This search seeks the biaxial strain in the (100) plane at which the minimum direct gap of BaTiO3 (P4mm) equals 3.695 eV within 0.005 eV, computed with HSEsol in VASP 6.6.1. All crystal structures had been relaxed with PBEsol prior to these calculations. The accessible settings are restricted to 0, +0.8, +1.6 and +2.4 %.

Starting at 0 % gives 3.622 eV. Since the first run used an end setting and fell short, the remaining candidates lie on one side only. The next run, at +0.8 %, gives 3.659 eV. From a straight line through the last two points, the target lies near +1.58 %. The run at +1.6 %, closest to it, yields 3.692 eV. This is within tolerance, and the search ends.